**Search over share of Ir replaced by Co for a chosen density in IrMo (Pmma)**

This section records a search for the share of Ir replaced by Co that brings the density of IrMo (Pmma) to 14.2 g/cm³, with a tolerance of 0.3 g/cm³. All runs use PBEsol in VASP. Calculations are available only at the following settings: 0, 37.5, 62.5, 75 and 100 %.

The first setting tried is 100 %, and the value there is 10.3 g/cm³. With the first value too low at an end of the available range, all remaining settings lie on one side of it. Next comes 75 %, at which the result is 11.9 g/cm³. Drawing a straight line through the last two results gives about 39 % for the target. The run is made at 37.5 %, the nearest available setting, and yields 14.3 g/cm³. This value is acceptable, being within the tolerance, and the search concludes with three runs in all.